Question: which of 13 crystals that contain nitrogen reaches a band gap of 5.09 eV, within 0.10 eV? I answer it one calculation at a time, with PBE0@PBE in GPAW 26.7.0. The geometries come from an earlier PBEsol relaxation.

The mean atomic mass of each candidate is already known:

| candidate | structure | mean atomic mass (u) |
|---|---|---|
| LiH2N | I-4 | 5.7 |
| YAl2N3 | P-3m1 | 30.8 |
| GaN | zinc blende | 41.9 |
| Mg2SiSnN4 | I-4 | 31.4 |
| Al2GaN3 | I4/mmm | 27.6 |
| NaNF6 | Fm-3m | 18.9 |
| Zr3N2O3 | Cmcm | 43.7 |
| Y3Al2GaIn2N8 | Cm | 45.8 |
| YGa4InN6 | P3m1 | 47.2 |
| AlBPN | R3m | 20.7 |
| GaInN2 | P-4m2 | 53.1 |
| Ca2ZnN2 | I4/mmm | 34.7 |
| AlIn2N3 | P6_3mc | 49.8 |

My choice follows earlier results for crystals that contain nitrogen, in which the band gap is mostly smaller where the mean atomic mass is higher. Starting with AlBPN: 2.13 eV. Too low a result was obtained, and the next candidate, LiH2N, was picked for its lower mean atomic mass of 5.7 u. Its result is 5.58 eV. Too high. Moving to a higher mean atomic mass, the next choice is NaNF6 (18.9 u), which yields 5.16 eV. This is the crystal I was looking for.